Biaxial strain in the (010) plane required for a target volume per atom in WSiGe (Cmcm)

To find at which biaxial strain in the (010) plane the volume per atom of WSiGe (Cmcm) comes to 14.735 Å³, within 0.050 Å³, we ran calculations with LAK in VASP 6.6.1. Runs are possible at -1, 0, +1 and +2 % and at no other setting.

We start at 0 %, which gives 14.399 Å³. With the result too low, the choice of the next setting follows from the fact that stretching a crystal usually gives it more volume. Running +1 % gives 14.634 Å³.

The value approached the target without reaching it, so the next run moves on to +2 %. It gives 14.876 Å³. Between +1 % and +2 %, two adjacent settings, the result passes through 14.735 Å³, yet neither setting lands within the tolerance. The closest result is 14.634 Å³, from +1 %. A linear estimate places 14.735 Å³ at roughly +1.4 %.